Finding the biaxial strain in the (10-10) plane that sets the volume per atom of CdS (wurtzite)

We look for the biaxial strain in the (10-10) plane at which CdS (wurtzite) has a volume per atom of 25.82 Å³, within 0.05 Å³. The runs use MACE-MPA-0 in MACE. We can only run the calculations at -2, -1, 0, +1 and +2 %.

We start at 0 %. The result is 26.32 Å³.

Because stretching a crystal usually gives it more volume, a result that is too high calls for a move toward −2 %. That run gives 25.85 Å³. This lies within the tolerance of the target. The search took two runs.